Which of 9 crystals of space group P6/mmm has a density of 2.1 g/cm³, within 0.2 g/cm³? Calculations with r2SCAN in VASP answer this, one candidate at a time.

The table below lists the mean atomic mass, already known, for each of the candidates.

| candidate | mean atomic mass (u) |
|---|---|
| YSi2 | 48 |
| CdO2 | 48 |
| Sc | 45 |
| Hf2Si | 128 |
| KIr | 116 |
| Cr2Be | 38 |
| InP | 73 |
| Al2Cu | 39 |
| S | 32 |

Previous calculations on crystals of space group P6/mmm indicate that the density is mostly higher where the mean atomic mass is higher. This relation, limited to crystals of space group P6/mmm, is used to choose the next candidate.

The first candidate is YSi2, whose density comes out as 4.2 g/cm³. Since the result exceeds the target, we turn to a lower mean atomic mass and take S, with 32 u, which gives 2.2 g/cm³. This is the crystal that was sought, and the search ends here.